The question is which pressure gives H3C8N2O2 (P2_1) a lattice parameter c of 18.784 Å, within 0.080 Å. Runs at several settings with PET-OMAD-S+D3(BJ) in UPET 0.3.1 answer it. For reference, the available settings are 0, 1.5, 3, 4.5 and 6 GPa, and no others.

We begin at 0 GPa, which gives 20.450 Å.

A value that is too high calls for a change of setting, and pressure usually shortens the lattice parameters. The next choice is 1.5 GPa, with a result of 19.677 Å.

A linear estimate from the last two runs puts the target near 3.2 GPa. The closest setting that can be used is 3 GPa, and it gives 19.267 Å.

The last two points define a straight line that meets the target at about 4.8 GPa. At 4.5 GPa, the closest available setting, the value is 19.020 Å.

From the last two runs, a linear estimate gives roughly 5.9 GPa. The next run is at 6 GPa, the nearest available setting, with a result of 18.786 Å.

With 18.786 Å at 6 GPa, the target is met.